Adjusting the strain along [001] under uniaxial stress to reach a set mean nearest-neighbour distance in Mo (bcc)

Using AM05 in VASP, we determined the strain along [001] under uniaxial stress required for the mean nearest-neighbour distance of Mo (bcc) to equal 2.7183 Å within 0.0010 Å. Runs are available at -2.4, -1.2, 0, +1.2 and +2.4 % and at no other settings.

The first calculation, at −2.4 %, gave 2.6965 Å.

It is known that stretching a crystal usually moves its atoms apart. With the current value too low, the search moved to 0 %, where the result was 2.7067 Å.

From a linear estimate through the last two runs, the target should be reached at roughly +2.7 %. At +2.4 %, the closest accessible setting, the value was 2.7184 Å.

The result is within the tolerance, and no further runs were needed. In total the search took three runs.